Which of the crystals of space group P1 has the wanted band gap?

Here the question was which of 13 crystals of space group P1 reaches a band gap of 0.809 eV, to within 0.100 eV. The candidates were done one after another with WC in SIESTA. From earlier calculations, the volume per atom of each candidate is already known:

| candidate | volume per atom (Å³) |
|---|---|
| KNaGa2O4 | 11.485 |
| ZrHf3Se8 | 22.237 |
| Li3AlGa2SO5 | 9.954 |
| Ba4SeS7 | 29.043 |
| Zn4Si2GeSnN8 | 11.404 |
| MgHgSi2S5O | 17.493 |
| ZnCd2HgS4 | 23.175 |
| ScInSiGeO7 | 12.270 |
| Li3AlGa2S3O3 | 13.121 |
| Zr3HfO8 | 11.216 |
| Ba4Se3S5 | 29.980 |
| Zr3HfSe8 | 22.478 |
| TaNbGeSe | 17.570 |

Earlier results for crystals of space group P1 show that those with a larger volume per atom mostly have a smaller band gap. That gives a sensible way to choose which candidate to try. The first candidate is KNaGa2O4, and its band gap comes out at 2.884 eV. That is too high, so the next candidate should have a larger volume per atom: Zr3HfSe8, with a volume per atom of 22.478 Å³. It gives 0.537 eV. The last two results, joined by a straight line, reach the target at a volume per atom near 21.204 Å³. ZrHf3Se8 is the nearest remaining candidate, at 22.237 Å³, and comes out at 0.596 eV. This is less than the target, which points toward a smaller volume per atom. TaNbGeSe, with 17.570 Å³, gives 0.000 eV. The result for TaNbGeSe moved away from the target, against the rule of thumb, so the volume per atom is not all that counts. The search goes on. Since the value falls short, the next candidate is Li3AlGa2S3O3, whose volume per atom of 13.121 Å³ is smaller. The result is 2.286 eV. From a linear estimate based on the last two results, a volume per atom of about 15.996 Å³ is needed. Among the remaining crystals MgHgSi2S5O, at 17.493 Å³, is nearest to that. It gives 0.734 eV. This crystal is the answer, since its result is within the tolerance of the target.